Screening crystals of space group P3m1 for a chosen minimum direct gap

The question was which of 15 crystals of space group P3m1 came to a minimum direct gap of 0.69 eV, within 0.09 eV. Candidates were calculated one after the other with r2SCAN+D4 in the unnamed plane-wave code. For each candidate the mean nearest-neighbour distance had been calculated before. The table gives these values.

| candidate | mean nearest-neighbour distance (Å) |
|---|---|
| Ga3InS4 | 2.379 |
| GaAlP2 | 2.356 |
| GaAlAs2 | 2.445 |
| Al2GaAs2P | 2.405 |
| Ga4TeSe2S | 2.452 |
| GaAlN2 | 1.901 |
| SrZnCdAs2 | 2.737 |
| ZnCd5Te4Se2 | 2.702 |
| In2AsP | 2.580 |
| Ga3InTeSe3 | 2.530 |
| Al2GaSbAs2 | 2.482 |
| ZnCdTe2 | 2.708 |
| Al4Se3S | 2.411 |
| NaGaO2 | 1.889 |
| BeCd5Te4Se2 | 2.654 |

For crystals of space group P3m1, earlier results showed mean nearest-neighbour distance and minimum direct gap moving in opposite directions: where the mean nearest-neighbour distance was larger, the minimum direct gap was mostly smaller. The candidates were chosen accordingly.

A first calculation on GaAlP2 gave a minimum direct gap of 2.10 eV.

The last result was above the target. Next was SrZnCdAs2, chosen for its larger mean nearest-neighbour distance of 2.737 Å, and it gave 0.54 eV.

Linear estimate from the last two results: target at a mean nearest-neighbour distance of about 2.700 Å. Closest remaining candidate was ZnCd5Te4Se2 (2.702 Å). Result: 0.77 eV.

Its result lay within the tolerance, so this was the crystal looked for. The search ended after three runs.